This study searches for the thickness of a film with (100) faces that brings the mean nearest-neighbour distance of HfSi (Pnma) to 2.578 Å, to within 0.001 Å, using SevenNet-l3i5 calculations in SevenNet. Runs can be performed at 3.4, 6.9, 10.3 and 13.8 Å, and at no settings in between.

The first run, at 6.9 Å, gives 2.574 Å.

This is too low, and a single run does not show which direction to go, so a second run is made at 10.3 Å. It gives 2.578 Å. This meets the target of 2.578 Å within the tolerance, so the search stops after two runs.